The question is which of 14 crystals that contain lutetium has a minimum direct gap of 6.751 eV, within 0.200 eV. The minimum direct gap is calculated with HSE06 in VASP, one candidate at a time. The geometries come from a prior relaxation with PBE. Each candidate's mean atomic mass is known beforehand and listed here.

| candidate | structure | mean atomic mass (u) |
|---|---|---|
| LuScO3 | P3m1 | 54 |
| Lu2ScAlO6 | R3 | 52 |
| K2LuAgCl6 | Fm-3m | 57 |
| LuScSi2O7 | C2 | 35 |
| LuHS | P4/nmm | 69 |
| Na2LaLuS4 | C2/m | 61 |
| Lu2CdS4 | spinel | 84 |
| RbLuSe2 | R-3m | 105 |
| LuBiO3 | P3m1 | 86 |
| Lu3GaO6 | R3 | 69 |
| NaLuO2 | I4_1/amd | 57 |
| LuGaIn2O6 | P-6m2 | 57 |
| La3LuO6 | R-3 | 69 |
| La2LuYO6 | P3m1 | 64 |

Among crystals that contain lutetium, a higher mean atomic mass has mostly gone with a smaller minimum direct gap in earlier results. That guided the choice here.

The first candidate is Lu2ScAlO6, with a minimum direct gap of 6.466 eV. Too low. I moved to a lower mean atomic mass with LuScSi2O7 (35 u), which gives 6.657 eV. This crystal is the one being sought, so the search ends after two runs.